Find, with EAM in LAMMPS, the strain along [001] under uniaxial stress that gives FeNi9Pt2 (P4/mmm) a volume per atom of 11.254 Å³ within 0.004 Å³. Only the settings -2, -1, 0, +1 and +2 % are available for runs.

First, at 0 %, the result is 11.273 Å³. So far the value is too high, and stretching a crystal usually gives it more volume. This points to -1 %, giving 11.255 Å³. This lies within the tolerance. Done after two runs.